**A target Young's modulus among crystals that contain calcium**

Which of 10 crystals that contain calcium has a Young's modulus of 122 GPa, within 3 GPa? The Young's modulus is calculated with MACE-MPA-0 in MACE 0.3.16, one candidate at a time. Earlier calculations give the formation energy of each candidate:

```
candidate               formation energy (eV/atom)
CaPbSb4O12 (P-31m)                           -1.85
CaLiCu4 (Cmmm)                               -0.12
CsRbCa2Y2Te6 (C2/m)                          -1.35
Ca4SeCI2 (C2/m)                              -1.16
Ba2SrCaTi4O12 (I4/mmm)                       -3.23
Ca4SbPO (Amm2)                               -1.68
CaAl8InCo2 (Cmmm)                            -0.29
CaBiAsO6 (P312)                              -1.71
BaCaZn2Ge2 (P-6m2)                           -0.50
CaYMg4 (F-43m)                               -0.08
```

For crystals that contain calcium, earlier results link a higher formation energy to a lower Young's modulus in most cases, which helps pick the next candidate. For Ba2SrCaTi4O12, the first candidate, the Young's modulus comes out as 248 GPa. Above the target. CsRbCa2Y2Te6 has a higher formation energy, -1.35 eV/atom, and gives 20 GPa. A straight line through the last two results puts the target at a formation energy of about -2.19 eV/atom. CaPbSb4O12 comes nearest among those left, at -1.85 eV/atom, and gives 124 GPa. This is the crystal that was looked for, so the search ends.